Among 14 films with (001) faces that contain silicon, an ionisation energy of 2.712 eV (tolerance 0.200 eV) is sought. Each candidate is calculated in turn with PBEsol using Quantum ESPRESSO. The table lists the mean nearest-neighbour distance of every candidate, taken from earlier calculations.

```
candidate       crystal structure                    film  mean nearest-neighbour distance (Å)
SiGeN2O(001)                 P2_1                   4.8 Å                               1.7045
CaMgSi(001)                  Pnma                  12.4 Å                               2.7734
SiGeO4(001)               P-42_1m                  11.2 Å                               1.7970
SiO2(001)                P4_32_12                   8.8 Å                               1.5874
BaSiN2(001)                  Cmce                   7.6 Å                               1.9384
Si5S2O8(001)                    –   9 Å, S at the surface                               1.6622
Si3GeO8(001)                 Immm                   9.1 Å                               1.7541
MgSiO3(001)                  C2/c                   4.9 Å                               1.6968
NaScSi2O6(001)               C2/c                  10.3 Å                               1.7034
Si5Se2O8(001)                   –  9 Å, Se at the surface                               1.6810
PdRuSi2(001)                 P2_1                   4.7 Å                               2.4111
ZnSiO3(001)                  C2/m                  16.6 Å                               1.7683
TiSiO4(001)                  P2/c                   8.9 Å                               1.7983
Si2GeN4(001)               P2_1/m                  13.6 Å                               1.7413
```

The choice follows a trend seen in earlier results for films with (001) faces that contain silicon: where the mean nearest-neighbour distance is larger, the ionisation energy is mostly lower.

1. For Si2GeN4(001), the first candidate, the ionisation energy comes out as 7.280 eV.
2. The result exceeds the target. Next is a crystal with a larger mean nearest-neighbour distance, CaMgSi(001) (2.7734 Å), which gives 2.643 eV.

This is the crystal that was looked for, after two runs.